Search over biaxial strain in the plane normal to [001] for a prescribed volume per atom of Sc (hcp)

This search determines the biaxial strain in the plane normal to [001] that brings the volume per atom of Sc (hcp) to 24.95 Å³, within 0.05 Å³. Calculations use PBE and are performed in the unnamed plane-wave code. Runs are available only at the following settings: -2.3, -2.29, 0 and +0.68 %.

The initial calculation at 0 % yields 24.72 Å³. As stretching a crystal usually gives it more volume, a value that is too low indicates on which side to continue. The next run uses +0.68 % and yields 24.96 Å³.

The search is terminated: the tolerance is satisfied after two runs. Between the calculated points, 24.95 Å³ would be reached near +0.6517 %, as obtained by interpolation.